### Tuning the distance to the site's neighbours of GeO2 (rutile) by share of Ge replaced by Pb

Runs with r2SCAN+rVV10 in the unnamed plane-wave code determine at which share of Ge replaced by Pb the distance to the site's neighbours of GeO2 (rutile) comes to 1.884 Å, within 0.010 Å. Runs are possible only at the following settings: 0, 6.25, 12.5 and 25 %.

The first run, at 6.25 %, gives 2.082 Å.

This is too high, and one run does not show which way to go. A second run at 0 % gives 1.885 Å. This is within the tolerance. The search is complete after two runs.